The task is to find which of 14 crystals of space group R3m that contain phosphorus has a transverse speed of sound of 1.104 km/s, within 0.070 km/s. For this, the transverse speed of sound of one candidate after another is calculated with MACE-MPA-0, using MACE.

Before the search is started, the mean atomic mass is known for every candidate, as shown below.

| candidate | mean atomic mass (u) |
|---|---|
| In2AsP | 83.88 |
| Cr3PO7 | 27.18 |
| K4ZnAsP | 46.81 |
| In3B2As3P2 | 65.28 |
| Al5As4P | 46.56 |
| Ga2In3AsP4 | 68.27 |
| B7Sb3P4 | 40.35 |
| Al2Ga3SbP4 | 50.88 |
| GaB3Sb3P | 62.30 |
| InBP2 | 46.89 |
| In4BiSbP2 | 106.50 |
| Ga5P4N | 48.65 |
| TlAuP2 | 115.82 |
| Al5B2As5P2 | 42.36 |

Among crystals of space group R3m that contain phosphorus, a higher mean atomic mass has mostly been found together with a lower transverse speed of sound in earlier results. The search is guided by this rule.

First, InBP2 is calculated, and a value of 2.296 km/s is found. This result is too high, so a crystal with a higher mean atomic mass is chosen next: In2AsP, whose mean atomic mass is 83.88 u. It gives 2.205 km/s. A higher mean atomic mass should bring the value down, so TlAuP2 is chosen, with 115.82 u. Its result is 1.152 km/s. This result lies within the tolerance, and the search among the crystals is stopped here after three runs.